## Search over biaxial strain in the (0001) plane for a specified volume per atom of Ru2BiAsO6 (R3)

We require the biaxial strain in the (0001) plane that brings the volume per atom of Ru2BiAsO6 (R3) to 11.55 Å³ (tolerance 0.01 Å³). Runs were made with VASP 6.6.1 at the PBEsol level. Runs are limited to -1, -0.5, 0, +0.5 and +1 %, and no intermediate settings are available.

We began at +0.5 %, which gives 11.60 Å³. The value so far is too high. Since stretching a crystal usually gives it more volume, the next setting is 0 %, on the side this indicates. It gives 11.55 Å³. This meets the target of 11.55 Å³ within tolerance. The search is complete after two runs.